**Searching crystals that contain platinum for a wanted value of density**

We searched among 10 crystals that contain platinum for one with a density of 4.181 g/cm³, within 0.400 g/cm³, calculating the density of one candidate at a time with CHGNet 0.3.0 in the chgnet package.

The mean atomic mass of each candidate was already known and was listed in the table below.

```json
[
  {"candidate": "PdPt3", "structure": "Cmmm", "mean atomic mass (u)": 172.91},
  {"candidate": "TiAl2Pt", "structure": "Heusler", "mean atomic mass (u)": 74.23},
  {"candidate": "TiPt", "structure": "CsCl type", "mean atomic mass (u)": 121.47},
  {"candidate": "Al4Ni3Pt", "structure": "R3", "mean atomic mass (u)": 59.89},
  {"candidate": "CaPt2", "structure": "cubic Laves", "mean atomic mass (u)": 143.41},
  {"candidate": "PtTeS", "structure": "F-43m", "mean atomic mass (u)": 118.25},
  {"candidate": "TaPt3", "structure": "Pmmn", "mean atomic mass (u)": 191.55},
  {"candidate": "NiPt", "structure": "P4/mmm", "mean atomic mass (u)": 126.89},
  {"candidate": "PtRh", "structure": "R-3m", "mean atomic mass (u)": 149.00},
  {"candidate": "K2PtC2", "structure": "P-3m1", "mean atomic mass (u)": 59.46}
]
```

Among crystals that contain platinum, earlier results showed that the density was mostly higher where the mean atomic mass was higher. The search followed this trend.

1. For the first candidate, Al4Ni3Pt, the calculation gave 7.570 g/cm³.
2. Being too high, the result led to the choice of K2PtC2, a crystal with a lower mean atomic mass of 59.46 u, which yielded 4.087 g/cm³.

With the value inside the tolerance around the target of 4.181 g/cm³, this crystal was the answer, found after two runs.